The task is to find the biaxial strain in the (010) plane at which the density of BaMo2Se2O11 (Cmc2_1) reaches 4.40 g/cm³, within 0.01 g/cm³. This is answered by calculations with PET-MAD-S 1.6 in UPET. Only the settings 0, +0.75, +1.5 and +2.25 % are available for the runs.

The search begins at +0.75 %, where the result is 4.43 g/cm³.

The current value is too high. It is known that stretching a crystal usually lowers its density, so the search continues with +1.5 %, which yields 4.40 g/cm³.

This lies within the tolerance of the target value, and no further runs are needed.